# Tuning the minimum direct gap of In2TeS (Ima2) by biaxial strain in the (001) plane

Using VASP with HSE06, runs at several values of the biaxial strain in the (001) plane are made until the minimum direct gap of In2TeS (Ima2) is within 0.01 eV of 0.58 eV. Each crystal structure had first been relaxed with r2SCAN, and these calculations build on that. Runs are available only at the following settings: -1.2, 0, +1.2 and +2.4 %.

The first run, at 0 %, gives 0.37 eV. Too low so far. To find out which way to move, a second run is done at +1.2 %, with a result of 0.46 eV. A straight line through the last two runs reaches the target at about +2.8 %. The nearest available setting is +2.4 %, which gives 0.58 eV. That is within the tolerance, so the search ends here.